Screening crystals of space group C2/m that contain chlorine for band gap

To find which of 9 crystals of space group C2/m that contain chlorine has a band gap of 3.60 eV within 0.10 eV, candidates are calculated singly with PBE+D3(BJ) in GPAW.

The table lists the formation energy of each candidate from earlier calculations.

```
candidate    formation energy (eV/atom)
ZnCdCl4                          −1.195
Zn3Bi2S2Cl8                      −0.983
Hg3Bi2S2Cl8                      −0.862
NbBiCl8                          −1.174
ZnCd2Cl6                         −1.201
AgBiCl4                          −0.879
GaAgCl4                          −0.944
CuAsCl4                          −0.581
Cd3Bi2S2Cl8                      −0.990
```

The choice among crystals of space group C2/m that contain chlorine is guided by earlier results. Within crystals of space group C2/m that contain chlorine, a higher formation energy mostly comes with a smaller band gap. A first calculation for GaAgCl4 yields 1.88 eV. This is too low, so a crystal with a lower formation energy is next: ZnCdCl4, at −1.195 eV/atom. It gives 3.67 eV. The search ends with this crystal, which meets the target of 3.60 eV after two runs.